At which pressure does the mean nearest-neighbour distance of NaLaHf2O6 (P4/mmm) come to 2.1730 Å, within 0.0020 Å? Calculations with PBE in CP2K answer this. Keep in mind that calculations are possible at 0, 3, 6 and 9 GPa only.

At 0 GPa, the first run gives 2.1974 Å. So far the result is too high, and it is known that pressure usually brings the atoms closer together. The search therefore continues with 3 GPa and obtains 2.1850 Å.

Drawing a straight line through the last two results gives an estimate of about 5.9 GPa. We run at 6 GPa, the nearest available setting, and get 2.1734 Å. With this, the result is within the tolerance and we stop after three runs.